## Dependence of the longitudinal speed of sound of Pt3Ge2 (Cmcm) on share of Ge replaced by Si

The search determines the share of Ge replaced by Si at which the longitudinal speed of sound of Pt3Ge2 (Cmcm) reaches 4.15 km/s to within 0.03 km/s, using PET-OMat-S calculations in UPET 0.3.1. Values exist only at 25, 50, 75 and 100 %, with no intermediate settings.

A first calculation at 100 % yields 4.61 km/s. Since the result at the extreme setting was already too high, the search continues on the one remaining side with 75 %, which gives 4.42 km/s. A straight line through the last two runs reaches the target at about 39 %, and the nearest available setting, 50 %, gives 4.17 km/s. This meets the target within the tolerance and concludes the search.